Suppose we need the change in volume per atom of MgGe2SnO4 (I4mm) to be -2.0 %, within 0.1 %. We find the pressure that achieves this by calculating with rev-vdW-DF2 in VASP 6.6.1 at one setting after another. The available settings are 0.5, 1, 1.5 and 2 GPa. Any answer therefore has to be one of these values.

The first run, at 0.5 GPa, gives -1.0 %.

With the starting setting at one extreme and its result too high, the remaining options all lay in one direction. Following that direction, 1 GPa was run next and gave -2.0 %.

This meets the target within the tolerance, and the search stops here. All together, two runs were made.